The aim here is to find, among 11 crystals that contain phosphorus, one with a volume per atom of 18.96 Å³ to within 0.40 Å³. Each candidate is calculated in turn using LDA in GPAW. Below we list the mean atomic mass, which is already available for all candidates.

| candidate | structure | mean atomic mass (u) |
|---|---|---|
| Al4Sb3P | Amm2 | 63.0 |
| GaBPN | P-6m2 | 31.4 |
| Al4AsP3 | Amm2 | 34.5 |
| Ga2AsP | Pmn2_1 | 61.3 |
| Al2GaSb2P | Imm2 | 66.4 |
| GaIn3Sb3P | Pmm2 | 101.3 |
| In4AsP3 | I-42m | 78.4 |
| Ga4SbP3 | P6_3mc | 61.7 |
| AlGa2BP4 | P-42m | 37.6 |
| BP | P6_3/mmc | 20.9 |
| Al2Ga2AsP3 | Cm | 45.2 |

Among crystals that contain phosphorus, earlier results indicate that the mean atomic mass and the volume per atom tend to rise together. This is used to guide the choice.

Our first calculation, for Al4Sb3P, yields 26.09 Å³.

That is too high, so we turn to a crystal with a lower mean atomic mass: GaBPN, whose mean atomic mass is 31.4 u. It gives 14.67 Å³.

A linear estimate from the last two results points to a mean atomic mass near 43.3 u. The nearest remaining candidate is Al2Ga2AsP3, at 45.2 u, which yields 20.63 Å³.

A linear estimate through the two most recent results gives a mean atomic mass of about 41.3 u. Of the candidates still available, AlGa2BP4 lies nearest at 37.6 u, and its result is 17.61 Å³.

Taken together, the results and the rule behind the search suggest that the wanted crystal has a mean atomic mass somewhere between 37.6 u and 45.2 u. Among the candidates not yet tried, there is none in that range, and so the search closes without a match. Of everything computed, AlGa2BP4's 17.61 Å³ came nearest.